At which pressure does the volume per atom of Nb2MoO8 (Cmm2) reach 13.432 Å³, within 0.030 Å³? Calculations with r2SCAN in VASP can answer this. Runs were possible at a fixed set of settings only. These were 0, 2.5, 5 and 7.5 GPa.

A first calculation at 0 GPa gives 14.002 Å³. The current value is too high. Here the physics helps, since pressure lowers the volume per atom. The next setting is therefore 5 GPa. It gives 13.592 Å³. A straight line through the last two runs hits the target at about 7.0 GPa. The nearest available setting is 7.5 GPa. It gives 13.420 Å³. That meets the target of 13.432 Å³, so the search is over.